This section looks for the strain along [100] under uniaxial stress at which the density of NbW3SeS7 (Pm) is 7.762 g/cm³, within 0.010 g/cm³. All runs use GFN1-xTB in tblite 0.8.0. The accessible settings are limited to -2, -1, 0, +1 and +2 %, and no intermediate values can be run.

At 0 %, the first run gives 7.703 g/cm³. So far the result is too low, and stretching a crystal usually lowers its density. This points to -2 % as the next setting, which yields 7.809 g/cm³.

Next, a linear estimate through the last two runs gives about -1.1 %, so the run is made at -1 %, the nearest available. It gives 7.756 g/cm³. The search is complete, since this value is within the tolerance.

Below, each run described above appears in the sequence in which it was performed.

| strain (%) | density (g/cm³) |
|---|---|
| 0 | 7.703 |
| -2 | 7.809 |
| -1 | 7.756 |